The task is to find the pressure at which LiCl (rock salt) has a volume per atom of 14.3 Å³, within 0.1 Å³. The calculations use PBEsol in Quantum ESPRESSO 7.5. Results can be obtained at 0, 2, 4 and 6 GPa only.

A first calculation at 2 GPa yields 15.4 Å³. So far the value is too high. It is known that pressure lowers the volume per atom. This points to 4 GPa as the next setting. The result is 14.8 Å³.

By a straight line through the last two results, the target lies at about 5.7 GPa. The nearest setting available is 6 GPa. There the result is 14.3 Å³. This meets the target of 14.3 Å³. The search took three runs.